This part of the report searches 16 crystals of space group Fm-3m for one with a volume per atom of 16.50 Å³, within 0.70 Å³, and the volume per atom of each candidate is calculated in turn with PBE in VASP.

For each candidate, the mean atomic mass is already known, as shown in the table below.

| candidate | mean atomic mass (u) |
|---|---|
| Sc2MnNi20C6 | 48.0 |
| Cs2KInF6 | 53.4 |
| Cs2CdFeSi6N6 | 42.9 |
| AgMo3 | 98.9 |
| Fe3Ge | 60.0 |
| FePt7Ru8Bi8 | 162.6 |
| Ba2TaAlO6 | 57.9 |
| Mn3Pd20P6 | 85.5 |
| NaIn3 | 91.9 |
| Co21Ni2B6 | 49.0 |
| KLaHf2O6 | 63.1 |
| Mn3Co20B6 | 48.6 |
| ZrSnPb2O6 | 72.0 |
| Mn11Fe12C6 | 46.4 |
| BaCaSn2O6 | 51.1 |
| Cs2TlBiBr6 | 115.9 |

Among crystals of space group Fm-3m, previous results suggest that when the mean atomic mass is higher, the volume per atom is mostly larger too, so this relation was used to select candidates.

1. I started with ZrSnPb2O6, and its volume per atom comes out as 14.34 Å³.
2. As this is too low, a crystal with a higher mean atomic mass was needed, so Mn3Pd20P6 (mean atomic mass of 85.5 u) came next and gave 15.17 Å³.
3. The last two results give a straight line that reaches the target at a mean atomic mass of roughly 107.1 u, and AgMo3, whose mean atomic mass of 98.9 u is nearest among those left, gives 16.26 Å³.

As this falls within the allowed deviation from 16.50 Å³, this crystal is the one that was sought, and the search stopped here.